## Films that contain indium with a chosen band gap

Target: a band gap of 1.127 eV, within 0.060 eV. Candidates: 12 films that contain indium. Method: PBE+D3(BJ) in CP2K 2026.2, one calculation at a time.

The table lists the mean nearest-neighbour distance of each candidate. The values come from earlier calculations.

```
candidate,crystal structure,film,mean nearest-neighbour distance (Å)
GaIn2Sb2P(010),Imm2,6.7 Å,2.63
In2O3(0001),R-3c,4.9 Å,2.06
InAs(110),zinc blende,10.8 Å,2.65
Al3InCu(001),–,"12 Å, In at the surface",2.66
AlInO3(001),C2/m,11.7 Å,1.84
AlGaInSb3(11-20),P3m1,4.4 Å,2.68
In5SbAs2P2(100),Imm2,4.4 Å,2.59
InP(110),zinc blende,12.6 Å,2.55
In2Si2O7(110),C2/m,5.1 Å,1.73
AlGa2In3As3P3(10-10),P31m,18.5 Å,2.46
InN(11-20),wurtzite,7.1 Å,2.13
La2Al3In3(0001),–,"9 Å, In at the surface",2.96
```

Earlier data on films that contain indium help here. Those with a larger mean nearest-neighbour distance tend to have a smaller band gap. So the mean nearest-neighbour distance points to the next candidate.

Start with AlGa2In3As3P3(10-10). Result: 0.727 eV. Since the result is too low, the next candidate has a smaller mean nearest-neighbour distance. This is In2O3(0001), with 2.06 Å. Its result: 1.120 eV. The tolerance is met, so this is the crystal we wanted.